At which shear strain between [100] and [010] does the minimum direct gap of ScAlGa2N4 (Pm) reach 3.189 eV, within 0.007 eV? I answer this with r2SCAN calculations in VASP 6.6.1. My calculations cover 0, +2.25, +4.5 and +6.75 % and nothing else.

At 0 %, the first result is 3.208 eV.

At the extreme setting used first, the computed value is too high. The remaining settings lie on a single side, and +2.25 % is taken next. It gives 3.173 eV.

Between 0 % and +2.25 % there is no further setting to try, and the target of 3.189 eV lies between their results. Neither result is within the tolerance, so I report the closer one, +2.25 %, with 3.173 eV. Linear interpolation suggests the target would be reached at about +1.2 %.